Which of 14 crystals that contain yttrium has a band gap of 3.6 eV, within 0.1 eV? We answer this by calculating one candidate at a time with PBE in SIESTA.

Previous calculations provide the mean nearest-neighbour distance of all candidates, and we summarise them in the table that follows.

```
candidate          structure  mean nearest-neighbour distance (Å)
YSc2In2N5               Imm2                                2.299
YTaWMo3                  R3m                                2.850
YScO3       cubic perovskite                                2.172
Y2MgAu2Sn               P3m1                                2.876
Y2TaNbO8                  P2                                1.987
LaYNb2O8                  C2                                1.978
CsYCdTe2Se              Cmcm                                2.994
YAlF6                 P4/mmm                                1.911
YGa3Te4                 I422                                2.962
YBi                rock salt                                3.163
Y2Sc2AlN5               C2/m                                2.198
Y5Ni2Bi               I4/mcm                                2.939
Y2Sc2GaN5               C2/m                                2.198
Y2Ga3N5               I4/mmm                                2.075
```

Previous results for crystals that contain yttrium suggest a rule we can use here: a larger mean nearest-neighbour distance mostly comes with a smaller band gap. We pick candidates accordingly.

We begin with CsYCdTe2Se. Result: 1.6 eV.

The value falls short of the target. A candidate with a smaller mean nearest-neighbour distance is YSc2In2N5 (2.299 Å), and its result is 1.3 eV.

The result for YSc2In2N5 moved away from the target, against the rule of thumb. So the mean nearest-neighbour distance is not all that counts. We continue the search. Since we are below the target, we move to a smaller mean nearest-neighbour distance. YAlF6, at 1.911 Å, gives 6.4 eV.

From a linear estimate through the two most recent results, the target should lie at a mean nearest-neighbour distance of about 2.124 Å. The next candidate is YScO3, with 2.172 Å, and it gives 2.4 eV.

Joining the two latest results by a straight line, we expect the target near a mean nearest-neighbour distance of 2.094 Å. We take Y2Ga3N5, whose mean nearest-neighbour distance of 2.075 Å is nearest, and obtain 0.5 eV.

Against expectation, the value for Y2Ga3N5 moved away from the target. We keep in mind that the mean nearest-neighbour distance is only a rough guide and carry on. We are below the target and go to a smaller mean nearest-neighbour distance: the calculation for LaYNb2O8, with a mean nearest-neighbour distance of 1.978 Å, yields 3.6 eV.

Hence this crystal is the one we set out to find, and the search ends.